**Picking one of the crystals of space group Pmn2_1 by its density**

The search runs over 16 crystals of space group Pmn2_1. The target density is 10.0 g/cm³, within 0.2 g/cm³. One candidate at a time gets a SevenNet-l3i5 calculation in SevenNet. We do know the mean atomic mass of every candidate. The table lists it:

\begin{tabular}{lr}
\hline
candidate & mean atomic mass (u) \\
\hline
Zn2GaAgS4 & 54.6 \\
Ti2NiPtSi2 & 67.6 \\
FeBiI & 130.6 \\
CoNiSiGe & 54.6 \\
ZrGeO4 & 38.0 \\
NbMoCN & 53.7 \\
Zn2SeS & 60.4 \\
Ni2PI & 68.8 \\
CaSO4 & 22.7 \\
CdSO4 & 34.7 \\
MnCdS2 & 57.9 \\
NiPtSiGe & 88.6 \\
Cu2HgSiS4 & 60.5 \\
ZnNiB & 45.0 \\
NiRuSiSn & 76.6 \\
HfPtGe2 & 129.7 \\
\hline
\end{tabular}

We can lean on earlier results for crystals of space group Pmn2_1. In those, the density is mostly higher where the mean atomic mass is higher. So we pick candidates with that in mind.

We calculate Zn2GaAgS4 first and get 4.3 g/cm³. That is too low. So we want a crystal whose mean atomic mass is higher. We take HfPtGe2, with a mean atomic mass of 129.7 u. It gives 11.8 g/cm³. Above target. We go to NiPtSiGe, with its lower mean atomic mass of 88.6 u, and get 10.0 g/cm³. This is close enough to 10.0 g/cm³. So this crystal is the one we wanted.